To find a crystal among 12 crystals that contain aluminium with a Debye temperature of 328 K (within 10 K), candidates were calculated one after another at the PET-OMAD-S level using UPET 0.3.1.

The volume per atom of each candidate is known from earlier calculations and is listed in the following table.

```
candidate,structure,volume per atom (Å³)
AlB4Sb3As2,Imm2,17.79
AlGa3InAs3P2,Cm,22.67
Al6AsPN4,P3m1,13.38
Al2AsP,Pmn2_1,21.62
Al2Ga2Se5S,Cm,21.54
AlIn3Sb4,I-42m,33.07
Nb6AlPt,Pm-3,16.94
GaAlN2,P3m1,10.93
Al2AsP,P2_1/m,22.36
ZnAl4CdSe8,C2,24.41
AlAu3,Cu3Au type,16.44
TiTaAl2Ru4,R-3m,13.99
```

Since earlier results for crystals that contain aluminium show that a larger volume per atom mostly goes with a lower Debye temperature, the candidates are chosen with this in mind.

1. We began with Al2AsP (Pmn2_1), whose Debye temperature comes out as 424 K.
2. Being too high, this led us to a candidate with a larger volume per atom, namely ZnAl4CdSe8 (24.41 Å³), for which the calculation gives 255 K.
3. A linear estimate from the last two results places the target near a volume per atom of 23.20 Å³. The closest remaining candidate is AlGa3InAs3P2, with 22.67 Å³. It gives 324 K.

The search therefore ends with this crystal, which is the one that was sought.